Crystal selection by maximum atomic spin moment among crystals that contain palladium

Using FLEUR and PBE, the maximum atomic spin moment is calculated for candidates from a set of 10 crystals that contain palladium, one at a time, until a value within 0.050 μB of 1.888 μB is found. Atomic positions and cell parameters were taken from a preceding PBEsol relaxation.

For each candidate, the density of states near the Fermi level from earlier calculations is as follows.

```
candidate   structure  DOS within 0.2 eV of the Fermi level (states/eV per atom)
FePd           P4/mmm                                                        0.6
Co4NiPd3         Amm2                                                        1.0
Co2PdPt          Pmmm                                                        1.1
Fe2PdPt          C2/m                                                        0.8
FeCoPd           Pmm2                                                        0.7
CoPd        CsCl type                                                        1.5
FeCoAuPd         Pmmm                                                        0.8
FeNiPdPt         Pmmm                                                        0.8
Fe3Pd      Cu3Au type                                                        1.1
MnFePd6         Fm-3m                                                        0.8
```

For crystals that contain palladium, earlier results indicate that density of states near the Fermi level and maximum atomic spin moment mostly move in opposite directions: a higher density of states near the Fermi level goes with a smaller maximum atomic spin moment. This relation is used to select candidates.

Candidate 1: FeCoPd. Calculated maximum atomic spin moment: 2.913 μB. The value is too high. Co2PdPt, with its higher density of states near the Fermi level of 1.1 states/eV per atom, is calculated next and yields 1.888 μB. This crystal is the one sought, and the search ends.